We searched for the biaxial strain in the (111) plane that brings the band gap of Y2Ti2O7 (Fd-3m) to 2.87 eV within 0.01 eV, using WC in SIESTA 5.4.2. All crystal structures had been relaxed with r2SCAN before these calculations. Runs are available only at -1.6, -0.8, 0, +0.8 and +1.6 %.

A first calculation at 0 % yields 2.83 eV.

This falls short of the target, but a single run cannot show the direction. At +0.8 %, the second run yields 2.81 eV.

A straight line through the last two runs reaches the target near -1.60 %. The nearest available setting, -1.6 %, gives 2.87 eV.

That matches 2.87 eV within tolerance, so the search stops here, after three runs.